# Which of the crystals that contain phosphorus has the required bulk modulus

Target: a bulk modulus of 168 GPa, within 5 GPa. Candidates: 11 crystals that contain phosphorus. Method: PET-OMat-S in UPET, one crystal per run.

Previous calculations provide the volume per atom for every candidate:

```
candidate          volume per atom (Å³)
In4SbP3 (Cm)                       28.8
HgPSe2 (R-3m)                      22.2
AlGa3Sb2P6 (P1)                    22.2
Ni2PI (P-6m2)                      16.8
WPO5 (P4/nmm)                      12.1
BaCaMg4P4 (P2/m)                   23.7
GaIn7Sb7P (Cm)                     34.2
Fe2Ni2AsP (R-3m)                   12.5
Li2AgP (P6_3/mmc)                  15.6
In5BP6 (Cm)                        23.3
Al2GaP3 (P3m1)                     20.9
```

Earlier results for crystals that contain phosphorus show that those with a larger volume per atom mostly have a lower bulk modulus. We use this to guide the choice of the next candidate.

1. First up is Ni2PI, with a calculated bulk modulus of 89 GPa.
2. The result falls short, so we pick WPO5, with a smaller volume per atom of 12.1 Å³. Its result is 168 GPa.

This is close enough to the target, and the search among the candidates ends here after two runs.